At what strain along [0001] under uniaxial stress does the band gap of InAlN2 (P3m1) come to 0.82 eV, within 0.01 eV? To answer this, we carried out PBEsol calculations with FLEUR. Only the settings 0, +0.5, +1 and +1.5 % are accessible in these calculations.

We started at 0 %, which gives 0.95 eV. Because the first run was made at an extreme setting and its value came out too high, the search can move in one direction only. With +0.5 %, the result is 0.91 eV. Fitting a straight line to the last two points gives an estimate of about +1.63 %. The next run is at the nearest available setting, +1.5 %, and gives 0.82 eV. The result falls within the tolerance, which completes the search after three runs.